At which biaxial strain in the (001) plane does C (diamond) attain a birefringence of 0.0617, within 0.0060? PBEsol calculations in Quantum ESPRESSO address this. Within this study, simulations are restricted to -2, -1, 0, +1 and +2 %.

At 0 %, the initial calculation yields 0.0000.

The value falls short of the target. Since a single run gives no direction, we try -2 % next, obtaining 0.0585.

Since this matches the target of 0.0617 within the tolerance, no further runs are needed.